For HfS2 (CdI2 type), the number of layers was sought at which the minimum direct gap equalled 1.901 eV to within 0.009 eV. The runs used optB88-vdW in Quantum ESPRESSO. Structural relaxation had been done earlier with PBE+D3(BJ), and those structures were used as input. Calculations could be carried out only at 1, 2, 3 and 4 layers.

The search began at 1 layer, which gave 2.086 eV. A value that was too high came from the first run, which had used the setting at the end of the range. The search therefore continued with 3 layers on the only side left, and this run gave 1.940 eV. The previous step moved in the right direction without reaching the target, so the search continued at 4 layers, which gave 1.896 eV. This met the target: at 4 layers the value was 1.896 eV, after three runs in total.